Share of Sc replaced by Al needed to reach a target lattice parameter b in Y2Sc3InN6 (C2/m)

For Y2Sc3InN6 (C2/m), the question is which share of Sc replaced by Al gives a lattice parameter b of 3.306 Å, within 0.007 Å. Calculations with r2SCAN, run in VASP, are used to answer it. The data set covers the settings 0, 33.3, 66.7 and 100 % and no others.

We begin at 66.7 %, where the calculation gives 3.182 Å. Too low so far. A second point is needed to see the direction, and the run at 33.3 % gives 3.253 Å. A straight line through the last two runs reaches the target at about 8 %. The nearest available setting is 0 %, which gives 3.308 Å. This meets the target within the tolerance, and the search stops after three runs.